# Locating the strain along [111] under uniaxial stress at which AlFeNiRu (F-43m) reaches a set density

For AlFeNiRu (F-43m), we look for the strain along [111] under uniaxial stress at which the density equals 7.99 g/cm³ to within 0.01 g/cm³. Each run uses PBE in VASP. The setting can take the values -1.6, -0.8, 0, +0.8 and +1.6 %, and runs at intermediate settings are not possible.

The search begins at 0 %, which gives 7.92 g/cm³. So far the result is too low. It is known that stretching a crystal usually lowers its density. This points to -0.8 % as the next setting, which yields 7.96 g/cm³. The straight line through the last two results meets the target at roughly -1.40 %. Running at the nearest setting, -1.6 %, gives 7.99 g/cm³. This is within the tolerance, so the search stops here.